To find which of 8 crystals that contain selenium had a Debye temperature of 190.47 K (tolerance 5.00 K), I calculated the Debye temperature candidate by candidate using UPET with PET-MAD-S 1.6. I started from the volume per atom values that earlier calculations had produced for the candidates:

| candidate | volume per atom (Å³) |
|---|---|
| FeSe2 (Pnnm) | 16.54 |
| CaSn3Se4 (Pm-3m) | 27.17 |
| Zn3CdHgSe5 (Imm2) | 25.19 |
| Mg3Hg3Te4Se2 (P3m1) | 32.18 |
| Cd2SeS (P-4m2) | 27.04 |
| Ca4TeSe3 (Pm-3m) | 27.84 |
| Ba4Y2ScInSe10 (Cm) | 29.93 |
| Zn8Te5Se2S (Pm) | 25.85 |

I relied on a trend seen in earlier results for crystals that contain selenium: a larger volume per atom mostly came with a lower Debye temperature.

First I calculated Zn3CdHgSe5. Its Debye temperature was 221.35 K.

Since the value was too high, I went for Cd2SeS, with a larger volume per atom of 27.04 Å³. It came out at 190.66 K.

The result was within the tolerance, so the search among the crystals ended here after two runs.